I was looking for one among 11 crystals that contain nitrogen with a band gap of 1.06 eV, to within 0.20 eV. Each candidate was calculated in turn in VASP using HSE06. Before these runs, the structures had already been relaxed with r2SCAN. For every candidate the mean atomic mass was already available, as listed below.

| candidate | mean atomic mass (u) |
|---|---|
| Sc2AlGaN4 (P3m1) | 30.33 |
| ScInN2 (Pmn2_1) | 46.95 |
| MgMoN2 (P3m1) | 37.07 |
| TiN (NiAs type) | 30.94 |
| AlN (P4_2/mnm) | 20.49 |
| MgCN2 (R-3m) | 16.08 |
| AlN (NiAs type) | 20.49 |
| In3P2N (P3m1) | 70.07 |
| Mg2AuN (R3m) | 64.90 |
| Ba6BiAsN2 (Fm-3m) | 113.59 |
| YAl2Ga3N6 (P-4m2) | 36.34 |

I relied on a trend seen in earlier results for crystals that contain nitrogen: a higher mean atomic mass mostly came with a smaller band gap.

My first pick was YAl2Ga3N6, with a result of 2.82 eV. The result was above the target, so the next candidate needed a higher mean atomic mass. I chose Mg2AuN (64.90 u), which gave 0.00 eV. Joining the last two results with a straight line gave about 54.16 u for the mean atomic mass needed. I picked ScInN2 (46.95 u), the nearest one left, and got 2.51 eV. No untried candidate had a mean atomic mass between 46.95 u and 64.90 u, which is where the results and the search rule placed the crystal we were after. I closed the search at that point. The closest value came from Mg2AuN, at 0.00 eV.